The aim was to find the thickness of a film with (100) faces at which the mean nearest-neighbour distance of IrSi (Pnma) reached 2.399 Å, within 0.001 Å. This was determined by calculations with PBE in the unnamed plane-wave code. Only the settings 8.4, 11.1, 13.9 and 16.7 Å were accessible to the calculations.

A first calculation was carried out at 16.7 Å and gave 2.403 Å. Because the opening run sat at an extreme of the range and its result exceeded the target, the search continued from the one side left open. Setting 11.1 Å was tried next and yielded 2.395 Å. Since the target fell between the values at 11.1 Å and 16.7 Å, an intermediate setting, 13.9 Å, was chosen next. The result was 2.399 Å. This met the target of 2.399 Å within the tolerance, and no further runs were made.